### The density of Hg2Pt2O7 (Fd-3m) as a function of strain along [001] under uniaxial stress: work so far

Using PET-OMAD-S in UPET, we search for the strain along [001] under uniaxial stress that brings the density of Hg2Pt2O7 (Fd-3m) to 11.423 g/cm³, accepting any result within 0.006 g/cm³. Only the settings -1, 0, +1 and +2 % are available for runs.

The search begins at 0 %, with a result of 11.461 g/cm³. Our current value was too high. Physics helps here: stretching a crystal usually lowers its density. That fixes the side of the next setting, +2 %, and the run there gave 11.380 g/cm³. A straight line through the last two runs reaches the target at about +0.9 %. The nearest setting available is +1 %, and it gives 11.421 g/cm³. This result is inside the tolerance, so the search is complete.